**Mean nearest-neighbour distance of Mg3Zn5O8 (P3m1) as a function of biaxial strain in the (11-20) plane**

At what biaxial strain in the (11-20) plane does the mean nearest-neighbour distance of Mg3Zn5O8 (P3m1) reach 1.979 Å, within 0.001 Å? Calculations with rigid-ion Morse in LAMMPS answer this. For this search, the available settings are -1, 0, +1 and +2 %. Values in between cannot be calculated.

We start at 0 %. The result is 1.970 Å.

Here the result is too low. It is known that stretching a crystal usually moves its atoms apart. Following this, we try +1 %. It yields 1.974 Å.

Draw a straight line through the last two results. It hits the target at about +2.3 %. We run the nearest setting, +2 %, and get 1.979 Å.

Close enough. The target of 1.979 Å is reached, and the search ends after three runs.